### Searching crystals of space group P3m1 that contain ruthenium for a target density

This search covers 14 crystals of space group P3m1 that contain ruthenium. The goal is a density of 12.25 g/cm³, within 0.30 g/cm³. Each candidate is calculated in turn with PET-OMat-S in UPET.

The table below gives the known mean atomic mass of every candidate.

\begin{tabular}{lr}
\hline
candidate & mean atomic mass (u) \\
\hline
NiIrRu2 & 113.26 \\
NiPtRuSi6 & 58.15 \\
Co2RhRu & 80.46 \\
CoRu6Mo3 & 95.32 \\
TiNbRuN3 & 47.31 \\
TaRuW & 155.29 \\
Co2RuMo3Si3 & 65.67 \\
NiRhRu2 & 90.94 \\
AgRhRu2 & 103.23 \\
HfTiRuN3 & 61.57 \\
ZrTiRuN3 & 47.03 \\
Ni2RuMo3Si3 & 65.62 \\
Co3Rh3Ru2 & 85.96 \\
Co3IrRu3 & 96.03 \\
\hline
\end{tabular}

For crystals of space group P3m1 that contain ruthenium, earlier data link mean atomic mass and density. A higher mean atomic mass mostly comes with a higher density. The search follows this link. The first crystal tried is ZrTiRuN3, with a density of 7.44 g/cm³. This lies below the target. Next is Co3IrRu3, whose mean atomic mass is higher, at 96.03 u. Its result is 12.45 g/cm³. This crystal meets the target. No further candidates were checked.